## The strain along [100] under uniaxial stress at which Nb8CN7 (C2/m) reaches the wanted transverse strain

Our aim was to tune the strain along [100] under uniaxial stress until the transverse strain of Nb8CN7 (C2/m) came within 0.03 % of -0.13 %. All runs were done in VASP with r2SCAN. The calculations could be done at -1, -0.5, +0.5 and +1 % only.

The first run, at -1 %, gives 0.26 %. So far the value is too high. We know that a crystal that is stretched in one direction usually shrinks across it, so the next step was -0.5 %, which gave 0.13 %. Following a straight line through the two latest points, the target should be at roughly +0.50 %. At +0.5 %, the closest setting available, we get -0.13 %. This is close enough to -0.13 %, and we are done after three runs.